**Searching among crystals of space group Pm for a chosen band gap**

The aim is to find which of 12 crystals of space group Pm has a band gap of 4.56 eV, within 0.10 eV. The band gap is calculated for one candidate at a time, with PBEsol in ABINIT. The mean nearest-neighbour distance of each candidate is known from earlier calculations. The following table lists these values.

```
candidate     mean nearest-neighbour distance (Å)
AlGa3SbAs2P                                  2.44
Ba2SeSO6                                     1.85
Li4H8Br3ClO4                                 1.45
In4SeS3                                      2.54
Ga4SeS3                                      2.34
ZrHfGeSnO8                                   2.00
NaNbO3                                       2.01
RbNa3Li4O4                                   2.09
AlGa3As2P2                                   2.38
Zn3CdTe2Se2                                  2.52
Rb3NaLi4O4                                   2.15
Zn4SeS3                                      2.33
```

Earlier results for crystals of space group Pm show that those with a larger mean nearest-neighbour distance mostly have a smaller band gap. This guides the choice of candidates.

The first candidate, ZrHfGeSnO8, gives 2.05 eV.

Being below the target, this calls for a candidate with a smaller mean nearest-neighbour distance. Li4H8Br3ClO4, at 1.45 Å, gives 4.55 eV.

The target was 4.56 eV, and this result lies within the tolerance. This crystal is therefore the one that was sought.